# Searching crystals that contain tellurium for a target density

Below, 12 crystals that contain tellurium are examined one at a time until one has a density within 0.100 g/cm³ of 8.630 g/cm³. Each density is calculated with RPBE+D4 in VASP. The table below gives the mean atomic mass of every candidate, which is known beforehand.

| candidate | mean atomic mass (u) |
|---|---|
| CdTe (zinc blende) | 120.0 |
| MoTe2 (P6_3/mmc) | 117.0 |
| TiTe2 (CdI2 type) | 101.0 |
| HgTe (rock salt) | 164.1 |
| PbTe (CsCl type) | 167.4 |
| NbTe (WC type) | 110.3 |
| Ge2Sb2Te5 (P-3m1) | 114.1 |
| SnTe (CsCl type) | 123.2 |
| BeTe (zinc blende) | 68.3 |
| BiTe (rock salt) | 168.3 |
| PbTe (rock salt) | 167.4 |
| MoTe2 (P2_1/m) | 117.0 |

Among crystals that contain tellurium, a higher mean atomic mass has mostly gone with a higher density in earlier results. We use this to pick the next candidate. Starting with SnTe, we obtain 7.588 g/cm³. The value lies below the target. The next candidate, PbTe (CsCl type), has a higher mean atomic mass of 167.4 u and yields 8.564 g/cm³. This is the crystal we were looking for, and the search ends here.